### Screening of films that contain rubidium for a target electron affinity

The electron affinity of 12 films that contain rubidium is computed candidate by candidate at the r2SCAN level in VASP until a value of 2.888 eV within 0.100 eV is obtained. The crystal structures had been relaxed beforehand with PBEsol.

Below, the candidates are given with the band gap known from earlier calculations.

<table>
<tr><th>candidate</th><th>crystal structure</th><th>film</th><th>band gap (eV)</th></tr>
<tr><td>RbAuS(100)</td><td>Cmcm</td><td>16.5 Å</td><td>2.27</td></tr>
<tr><td>RbFeS2(001)</td><td>C2/c</td><td>9.5 Å</td><td>0.19</td></tr>
<tr><td>CsRbCl2(110)</td><td>P4/mmm</td><td>13.5 Å</td><td>5.32</td></tr>
<tr><td>Rb2CaH4(001)</td><td>–</td><td>15 Å, H at the surface</td><td>3.69</td></tr>
<tr><td>Rb2CaH3Br(001)</td><td>–</td><td>15 Å, Br at the surface</td><td>4.09</td></tr>
<tr><td>RbKCl2(110)</td><td>–</td><td>9 Å, Rb at the surface</td><td>5.16</td></tr>
<tr><td>Rb4PdPtC4(010)</td><td>C2/m</td><td>10.7 Å</td><td>1.19</td></tr>
<tr><td>RbTiPBr2(11-20)</td><td>P-6m2</td><td>4.2 Å</td><td>0.74</td></tr>
<tr><td>Cs2RbKS6(010)</td><td>Cm</td><td>15.3 Å</td><td>1.74</td></tr>
<tr><td>CsRbPt3S4(110)</td><td>Fmm2</td><td>5.5 Å</td><td>0.43</td></tr>
<tr><td>Rb2CdCl4(100)</td><td>I4/mmm</td><td>13.0 Å</td><td>3.82</td></tr>
<tr><td>Rb2LiRhCl6(10-10)</td><td>P-3m1</td><td>17.9 Å</td><td>2.07</td></tr>
</table>

Earlier results for films that contain rubidium show that a larger band gap mostly goes with a smaller electron affinity, and this trend is used to guide the choice of candidates.

Rb2CdCl4(100) is calculated first and gives 2.666 eV. A smaller band gap is sought next because the value is too low, and Rb2CaH4(001), with a band gap of 3.69 eV, gives 0.538 eV. This result for Rb2CaH4(001) runs counter to the rule of thumb, so the band gap cannot be the sole determining factor. The search continues with the remaining candidates. As the result is too low, CsRbPt3S4(110) is calculated next, its band gap of 0.43 eV being smaller. It yields 3.009 eV. Linear estimation based on the last two results indicates a band gap of roughly 0.59 eV. The candidate nearest to this, RbTiPBr2(11-20) at 0.74 eV, results in 2.893 eV. The target of 2.888 eV is thus met by this crystal, and no further candidates were examined.